# Screening crystals that contain carbon for a target effective hole mass

The workflow calculates the effective hole mass of 9 crystals that contain carbon, one at a time. It stops when a result lies within 0.09 mₑ of 2.39 mₑ. The calculations use WC in SIESTA. The table below gives the known band gap of each candidate. The values are taken from earlier calculations.

| candidate | band gap (eV) |
|---|---|
| HfSiC2 (P3m1) | 1.186 |
| TiSiC2 (P3m1) | 1.063 |
| ZnCO3 (R-3c) | 3.757 |
| Mg2Ag2CS (P4mm) | 0.338 |
| CaCO3 (R-3c) | 4.976 |
| MgCO3 (R-3c) | 4.896 |
| SnC (P6_3mc) | 0.916 |
| SnC (zinc blende) | 0.852 |
| SnC2O6 (C2) | 2.383 |

Earlier results cover crystals that contain carbon. They show that a larger band gap mostly comes with a larger effective hole mass. The workflow uses this to pick candidates.

SnC2O6 is calculated first. It gives 2.28 mₑ. The value is too low. ZnCO3 is calculated next, because its band gap of 3.757 eV is larger. The result is 1.67 mₑ. The result for ZnCO3 moved away from the target, against the rule of thumb. So the band gap is not all that counts. The search continues. Since the value is too low, the next crystal needs a larger band gap. CaCO3 has a band gap of 4.976 eV. Its calculated value is 2.38 mₑ. The sought crystal has been found. No further candidates are checked.